Calculations with GLLB-SC in GPAW search 11 crystals of four elements for a minimum direct gap of 3.675 eV, within 0.200 eV, one candidate at a time. All calculations start from structures that PBE had already relaxed. Each candidate's mean atomic mass is known in advance, as the following table shows.

| candidate | structure | mean atomic mass (u) |
|---|---|---|
| TiZnTl2S4 | C2/m | 81.28 |
| AuSn2PO6 | Pmm2 | 56.14 |
| Y4MgZnSe8 | F-43m | 76.93 |
| BaCaZr2O6 | Imm2 | 45.59 |
| MgCd2Se2S | Imm2 | 73.19 |
| Y2TaNbO8 | C222 | 48.30 |
| Ta2NbAsO10 | Amm2 | 49.27 |
| KScSn2O6 | Pmm2 | 41.75 |
| SrTi2PbO6 | P4/mmm | 48.65 |
| BaSrMg4As4 | P-3m1 | 62.19 |
| MgCd2SeS2 | Imm2 | 65.37 |

The search draws on a trend among crystals of four elements: in earlier results, those with a higher mean atomic mass mostly show a smaller minimum direct gap. The first candidate is BaSrMg4As4, and its minimum direct gap is 2.797 eV. Too low, so we pick a crystal with a lower mean atomic mass. The choice is AuSn2PO6, at 56.14 u, which gives 1.545 eV. For AuSn2PO6, the value moves the wrong way despite its mean atomic mass, which shows the limits of the rule of thumb. The search continues. Since the value is too low, the search moves to KScSn2O6, whose mean atomic mass is lower at 41.75 u. Its result is 3.628 eV. The search therefore ends with this crystal, after three runs.